Here it is shown how the volume per atom can be found at which the pressure of Bi (diamond) equals -0.1 GPa to within 0.3 GPa. Each run is a calculation with revPBE in the unnamed plane-wave code. It should be kept in mind that runs are possible at 43.77, 45.76, 47.749, 49.739, 51.729 and 55.708 Å³ and at no other settings.

First, the calculation is run at 43.77 Å³, giving 4.5 GPa. So far the result is too high. It is known that a smaller volume means a higher pressure. Accordingly, 47.749 Å³ is tried next, and 1.2 GPa is obtained. By a linear estimate through the last two points, about 49.3 Å³ would be needed. The run is therefore made at 49.739 Å³, the nearest available setting, and gives 0.0 GPa. This is within the tolerance, so the search is complete.